This search varies the pressure for Be (hcp) until its elastic constant C11 comes within 2.0 GPa of 331.5 GPa. Each run uses PBEsol in Quantum ESPRESSO 7.5. Runs are possible only at 0, 1.5, 3, 4.5 and 6 GPa.

Starting at 0 GPa, the calculation returns 321.1 GPa. The opening run takes an extreme setting. Its value comes out too low, so only the settings on one side stay in play. Next is 3 GPa, which gives 340.1 GPa. A linear estimate places the target at about 1.6 GPa. Since 1.5 GPa is the nearest available setting, the next run uses it and gives 330.8 GPa. This meets the target: at 1.5 GPa, the value is 330.8 GPa, after three runs.